Using HSE06@PBE in GPAW, we calculated the minimum direct gap for one candidate at a time in order to find which of 8 crystals that contain lead reaches 2.57 eV within 0.10 eV. The crystal structures used in these calculations had previously been relaxed with r2SCAN+rVV10. The following table gives the known mean atomic mass of each candidate.

| candidate | mean atomic mass (u) |
|---|---|
| PbPTe3 (R-3) | 124.2 |
| NbPb2BiO6 (Pmm2) | 81.2 |
| SnPbF4 (P4/nmm) | 67.0 |
| PbBr2 (P3m1) | 122.3 |
| SnPbTe2 (Amm2) | 145.3 |
| SnPbSe2 (Amm2) | 121.0 |
| Ge3PbS4 (Pm) | 69.2 |
| SnPbF4 (C222_1) | 67.0 |

The selection relied on a trend seen in earlier results for crystals that contain lead, in which a higher mean atomic mass usually accompanies a smaller minimum direct gap.

SnPbSe2 was calculated first, with a minimum direct gap of 0.91 eV. Since the value was too low, NbPb2BiO6 was calculated next, its mean atomic mass of 81.2 u being lower. The result was 2.55 eV. As the value lies within the tolerance, this is the crystal sought, found after two runs.